We want to find the strain along [001] under uniaxial stress at which WMo3Te8 (Pmm2) has a volume per atom of 25.09 Å³, give or take 0.03 Å³. The runs use rev-vdW-DF2 in VASP. For this question the available settings are -2, -1, 0, +1 and +2 %. Intermediate values cannot be run.

The first run, at +2 %, gives 25.68 Å³.

The result so far is too high, and stretching a crystal usually gives it more volume. On that basis the search continues with 0 %, which returns 25.39 Å³.

Drawing a straight line through the last two results, we expect the target at about -2.1 %. The nearest setting we can use is -2 %, and it gives 25.09 Å³.

Since this is within the tolerance, we stop here.